Which of these 10 crystals of three elements reaches a band gap of 3.320 eV, to within 0.200 eV? Candidates were calculated one by one, PBE0 in VASP. The input structures are PBEsol-relaxed. Candidates with their known mean atomic mass:

```json
[
  {"candidate": "Cs4BrN (P-43m)", "mean atomic mass (u)": 104.26},
  {"candidate": "LiAgSe (P4/nmm)", "mean atomic mass (u)": 64.59},
  {"candidate": "TlBiTe2 (R-3m)", "mean atomic mass (u)": 167.14},
  {"candidate": "HgCdTe2 (P6_3mc)", "mean atomic mass (u)": 142.05},
  {"candidate": "WMoO6 (Amm2)", "mean atomic mass (u)": 46.97},
  {"candidate": "CsNaS (P4/nmm)", "mean atomic mass (u)": 62.65},
  {"candidate": "Ca4GeBr4 (P-43m)", "mean atomic mass (u)": 61.40},
  {"candidate": "Si3GeO8 (Pmm2)", "mean atomic mass (u)": 23.74},
  {"candidate": "ZrGeO4 (I-4m2)", "mean atomic mass (u)": 37.98},
  {"candidate": "Ru2TeSe3 (P2_1)", "mean atomic mass (u)": 94.44}
]
```

Previous results for crystals of three elements say that a higher mean atomic mass mostly means a smaller band gap, at least within this group. The search relies on that.

1. First candidate: LiAgSe, with a band gap of 1.668 eV.
2. The result is too low. Si3GeO8, whose mean atomic mass is 23.74 u and so lower, gives 6.745 eV.
3. Fitting a line through the last two results gives a mean atomic mass of roughly 51.30 u. Of the remaining crystals, WMoO6 comes closest with 46.97 u, and gives 3.303 eV.

This crystal meets the target within the tolerance. Total: three runs.